# Reaching a chosen in-plane stress in Ca2Sn3Pb3 (P-4m2) by adjusting biaxial strain in the (001) plane

The question here concerns Ca2Sn3Pb3 (P-4m2): what biaxial strain in the (001) plane brings its in-plane stress to 0.36 GPa, give or take 0.08 GPa? Calculations with PBEsol, carried out in VASP, provide the answer. For this question we are restricted to runs at -1.5, -0.75, +0.75 and +1.5 %.

A first calculation at -1.5 % returns -0.84 GPa.

The result up to this point is too low. It is known that more stretching needs more tensile stress, so the setting has to be shifted accordingly, and with +0.75 % the calculation gives 0.41 GPa.

The result is close enough to the target value of 0.36 GPa to fall within the tolerance, and the search is complete after two runs.

If we interpolate between the calculated points, the value of exactly 0.36 GPa corresponds to roughly +0.660 %.